Matching a chosen effective hole mass within a set of crystals of three elements

We calculate the effective hole mass of 9 crystals of three elements with RPBE in PySCF, one candidate at a time, until one comes within 0.010 mₑ of 0.231 mₑ. The geometries going into these calculations come from a prior relaxation with PBEsol.

Each candidate's band gap is known from previous calculations and is listed below.

| candidate | structure | band gap (eV) |
|---|---|---|
| Cd2PbS3 | Cc | 1.967 |
| TiSnO3 | cubic perovskite | 1.077 |
| TiCdN2 | R-3m | 0.845 |
| Al4AsP3 | R3m | 1.458 |
| BiSbTe3 | Pnma | 0.315 |
| BaCa2S3 | P-3m1 | 2.179 |
| CaPbTe2 | R-3m | 1.519 |
| Al3SbAs2 | P3m1 | 0.739 |
| Sc5GaN6 | P2/m | 0.352 |

The search draws on a trend seen in earlier results for crystals of three elements: a larger band gap mostly comes with a larger effective hole mass.

First up is CaPbTe2. The calculation gives an effective hole mass of 0.251 mₑ. That is too high, so we move to a crystal with a smaller band gap: Al4AsP3, at 1.458 eV. It gives 0.350 mₑ. The rule of thumb did not hold for Al4AsP3, whose result moved away from the target. So band gap alone does not decide it. We need to come down, so we try TiSnO3, whose band gap of 1.077 eV is smaller. The calculation gives 0.349 mₑ. Too high, so we pick a candidate with a smaller band gap. Al3SbAs2 has 0.739 eV and gives 0.235 mₑ. This is the crystal we were looking for, and the search ends here.